Out of 11 films with (11-20) faces, we want the one with an ionisation energy of 4.766 eV, within 0.090 eV. Calculations use PBE in CP2K 2026.2 and treat one candidate at a time. Keep in mind that the geometries come from a PBEsol relaxation carried out beforehand. The band gap of every candidate is already known from previous calculations. The values are collected here:

<table>
<tr><th>candidate</th><th>crystal structure</th><th>film</th><th>band gap (eV)</th></tr>
<tr><td>Ge(11-20)</td><td>R-3</td><td>7.4 Å, H-capped</td><td>1.051</td></tr>
<tr><td>B2PN(11-20)</td><td>R3m</td><td>5.8 Å</td><td>1.173</td></tr>
<tr><td>GaInSbP(11-20)</td><td>R3m</td><td>8.5 Å</td><td>0.991</td></tr>
<tr><td>CsBiF6(11-20)</td><td>R-3</td><td>12.0 Å</td><td>2.977</td></tr>
<tr><td>AlGaO3(11-20)</td><td>R3c</td><td>4.9 Å</td><td>2.049</td></tr>
<tr><td>Al3Ga2As3P2(11-20)</td><td>R3m</td><td>5.9 Å</td><td>0.317</td></tr>
<tr><td>Cd2SnTeSe2(11-20)</td><td>P3m1</td><td>8.4 Å</td><td>0.357</td></tr>
<tr><td>NaNbO3(11-20)</td><td>R3c</td><td>5.5 Å</td><td>3.353</td></tr>
<tr><td>GaInSb2(11-20)</td><td>P3m1</td><td>8.9 Å</td><td>0.949</td></tr>
<tr><td>Zn2TeS(11-20)</td><td>P3m1</td><td>8.1 Å</td><td>2.014</td></tr>
<tr><td>ZnCdO2(11-20)</td><td>R3m</td><td>5.0 Å</td><td>1.106</td></tr>
</table>

Among films with (11-20) faces, a larger band gap has so far mostly gone with a higher ionisation energy. This guides the choice of the next candidate.

Our first candidate, Cd2SnTeSe2(11-20), gives 4.397 eV.

As the value falls short of the target, the next candidate is chosen with a larger band gap. This is GaInSb2(11-20) (0.949 eV), which yields 4.723 eV.

So this is the crystal we were looking for.